This search runs through 13 crystals of the NiAs type one by one. It stops at a lattice parameter a of 4.1601 Å, within 0.0500 Å. All calculations use MACE-MPA-0 in MACE. The table below gives the known mean atomic mass of each candidate.

```json
[
  {"candidate": "InBi", "mean atomic mass (u)": 162},
  {"candidate": "CrP", "mean atomic mass (u)": 41},
  {"candidate": "SiC", "mean atomic mass (u)": 20},
  {"candidate": "TmSb", "mean atomic mass (u)": 145},
  {"candidate": "NiAs", "mean atomic mass (u)": 67},
  {"candidate": "PbO", "mean atomic mass (u)": 112},
  {"candidate": "MoSb", "mean atomic mass (u)": 109},
  {"candidate": "NiSe", "mean atomic mass (u)": 69},
  {"candidate": "ScAs", "mean atomic mass (u)": 60},
  {"candidate": "NiS", "mean atomic mass (u)": 45},
  {"candidate": "NiTe", "mean atomic mass (u)": 93},
  {"candidate": "SrO", "mean atomic mass (u)": 52},
  {"candidate": "MnBi", "mean atomic mass (u)": 132}
]
```

Among crystals of the NiAs type, a higher mean atomic mass mostly goes with a larger lattice parameter a. Earlier results show this. The choice of candidate follows it.

Candidate one is CrP. Result: 3.1388 Å.

Too low. MnBi, with a higher mean atomic mass of 132 u, comes next. It yields 4.2839 Å.

Fitting a straight line to the last two points gives a mean atomic mass of about 122 u. PbO, at 112 u, is the nearest match left. It yields 3.6301 Å.

The search is complete, with three runs made in total. It did not find the wanted crystal. Its mean atomic mass should be between 112 u and 132 u, judging by the results and the search rule. The untried candidates all lie outside that range. MnBi's result of 4.2839 Å was the closest.